The task in this exercise is to find the biaxial strain in the (001) plane that brings the band gap of CaCO3 (Ama2) to 4.51 eV, to within 0.01 eV, using PBE as implemented in VASP. Calculations are available only at the following settings: -1, 0, +1 and +2 %.

To start, we try 0 %, which gives 4.59 eV. The value is too high, but one result does not show the direction. A second run at +1 % gives 4.66 eV.

Next, a straight line through the two latest points suggests about -1.1 %. The nearest available choice, -1 %, yields 4.51 eV. We have reached the target of 4.51 eV within the tolerance, so we stop.